At which thickness of a film with (001) faces does the mean nearest-neighbour distance of TiN (rock salt) hit 2.0795 Å, within 0.0010 Å? We find out by running PBE calculations in Quantum ESPRESSO. The settings available for runs are 6.4, 10.6, 14.9 and 19.1 Å, and only those.

Starting point: 14.9 Å, which gives 2.0850 Å. Too high so far. One run is not enough to know which way to go, so a second one at 6.4 Å follows, giving 2.0609 Å. We now have the target bracketed by 6.4 Å and 14.9 Å. Next is 10.6 Å, between them, giving 2.0794 Å. That result is within the tolerance, which wraps up the search after three runs.

Here is the full list of runs described above, in order:

\begin{tabular}{lr}
\hline
thickness (Å) & mean nearest-neighbour distance (Å) \\
\hline
14.9 & 2.0850 \\
6.4 & 2.0609 \\
10.6 & 2.0794 \\
\hline
\end{tabular}